**Target density for SiGe4Sn5 (Cm): search over strain along [010] under uniaxial stress**

Task: find the strain along [010] under uniaxial stress at which the density of SiGe4Sn5 (Cm) reaches 5.30 g/cm³, within 0.01 g/cm³. Each run calculates the density with r2SCAN in VASP. Runs are possible only at 0, +1, +2 and +3 %.

A first run at 0 % yields 5.36 g/cm³. So far the value is too high. Given that stretching a crystal usually lowers its density, +1 % is run next and produces 5.33 g/cm³. A straight line through the last two runs reaches the target at about +2.0 %. The nearest available setting, +2 %, gives 5.30 g/cm³. This is within the tolerance, so the search ends.